Volume per atom of AlGa5N6 (Cm) as a function of strain along [010] under uniaxial stress

Goal: find the strain along [010] under uniaxial stress at which AlGa5N6 (Cm) has a volume per atom of 11.535 Å³, within 0.010 Å³. We use SevenNet-l3i5 calculations in SevenNet. Values are available at -3.6, -2.4, -1.2 and 0 %. Other settings have no entries.

The search begins at -1.2 %, with a result of 11.474 Å³.

So far the result is too low. We know that stretching a crystal usually gives it more volume. This points to 0 %, which gives 11.542 Å³.

That is within the tolerance. In total the search took two runs.

For exactly 11.535 Å³, interpolation between the runs gives about -0.12 %.